## Searching among crystals that contain lanthanum for a chosen density of states near the Fermi level

Which of 13 crystals that contain lanthanum has a density of states near the Fermi level of 0.37 states/eV per atom, within 0.03 states/eV per atom? Calculations with WC in GPAW are run for one candidate at a time.

The table below lists the mean nearest-neighbour distance for each candidate. These values come from earlier calculations.

```
candidate         structure  mean nearest-neighbour distance (Å)
LaS               rock salt                                 2.91
LaRhPb3                I4mm                                 2.80
LaAu2Ge2             I4/mmm                                 2.71
LaAlGe                P-6m2                                 2.75
LaAuO3     cubic perovskite                                 2.24
LaPd2Ge2             I4/mmm                                 2.68
LaMg3                 Fm-3m                                 3.22
LaRh2Ge2             I4/mmm                                 2.62
LaCrGe3            P6_3/mmc                                 2.60
LaZn              CsCl type                                 3.20
LaZnAl                P-6m2                                 2.85
LaPbBi2              P4/mmm                                 3.44
LaRhGe3                I4mm                                 2.58
```

Earlier work on crystals that contain lanthanum links the mean nearest-neighbour distance to the density of states near the Fermi level. Where the mean nearest-neighbour distance is larger, the density of states near the Fermi level is mostly higher as well. This guides the selection. First, LaRh2Ge2 is examined. Its density of states near the Fermi level is 0.56 states/eV per atom. The target lies below this value. The next crystal should have a smaller mean nearest-neighbour distance, and LaAuO3, at 2.24 Å, is chosen. Its result is 0.16 states/eV per atom. A straight line through the last two results puts the target at a mean nearest-neighbour distance of about 2.44 Å. Of the remaining candidates, LaRhGe3 comes nearest, with 2.58 Å. It gives 0.33 states/eV per atom. Since the result is too low, a candidate with a larger mean nearest-neighbour distance is chosen. LaCrGe3 has a mean nearest-neighbour distance of 2.60 Å and gives 0.35 states/eV per atom. This is the crystal that was looked for. No further candidate needs to be examined.